The task is to find which of 13 crystals that contain silver has a longitudinal speed of sound of 3.8 km/s, within 0.1 km/s. The longitudinal speed of sound is calculated for one candidate at a time with PET-OMat-S in UPET 0.3.1.

For each candidate, the volume per atom is already available from earlier calculations. The values are as follows.

| candidate | volume per atom (Å³) |
|---|---|
| CuAg2Ru (P3m1) | 15.242 |
| TiAgPt2 (P-6m2) | 16.220 |
| Ni3Ag3Mo2 (Pm) | 14.589 |
| Ag4TeSe2S3 (C2/m) | 20.702 |
| TiAlAg2 (P4/mmm) | 16.940 |
| TaCoAgRu (Pmmm) | 14.642 |
| Co4Ag (C2) | 12.461 |
| CoNi3Cu8Ag4 (P3m1) | 13.157 |
| ZnAg2GeTe4 (I-4) | 31.506 |
| Ag2WSnO6 (R-3) | 12.490 |
| Al2CuAg2 (R3m) | 15.966 |
| CoCu2Ag (P-6m2) | 13.255 |
| LiAlAg2 (Heusler) | 15.909 |

In earlier results for crystals that contain silver, the longitudinal speed of sound has mostly been lower where the volume per atom is larger, so the volume per atom serves as a guide for picking candidates.

The first candidate is TiAlAg2, and its longitudinal speed of sound comes out as 4.5 km/s.

The target lies below this result, so the search continues with Ag4TeSe2S3, which has a larger volume per atom of 20.702 Å³. It yields 3.7 km/s.

That settles it after two runs: this crystal is the one we were looking for.